# Finding a crystal with a target longitudinal speed of sound among crystals that contain copper

We search among 10 crystals that contain copper for a crystal with a longitudinal speed of sound of 5.30 km/s, within 0.06 km/s. We calculate the longitudinal speed of sound for one candidate at a time with EAM in LAMMPS 22 Jul 2025.

For every candidate, the mean atomic mass is already known and appears in the table below.

```json
[
  {"candidate": "CoNi4Cu (Cm)", "mean atomic mass (u)": 60},
  {"candidate": "Cu3AgPt2 (Amm2)", "mean atomic mass (u)": 115},
  {"candidate": "CoNiCu (P3m1)", "mean atomic mass (u)": 60},
  {"candidate": "Ti2Al3Cu (Cm)", "mean atomic mass (u)": 40},
  {"candidate": "Co3CuAg2 (P3m1)", "mean atomic mass (u)": 76},
  {"candidate": "CoCu2 (C2/m)", "mean atomic mass (u)": 62},
  {"candidate": "Co4NiCu2Pt (P2/m)", "mean atomic mass (u)": 77},
  {"candidate": "Ta4Co7Cu (C2/m)", "mean atomic mass (u)": 100},
  {"candidate": "CuAu (P4/mmm)", "mean atomic mass (u)": 130},
  {"candidate": "TiTaCu (P4/nmm)", "mean atomic mass (u)": 97}
]
```

The choice of candidates follows a trend seen in earlier results for crystals that contain copper. In these, a higher mean atomic mass usually comes with a lower longitudinal speed of sound.

We start with Cu3AgPt2 and obtain a longitudinal speed of sound of 3.91 km/s. Since the result is too low, the next candidate has a lower mean atomic mass. CoNi4Cu (60 u) gives 5.34 km/s. This makes it the crystal sought, and the search stops here.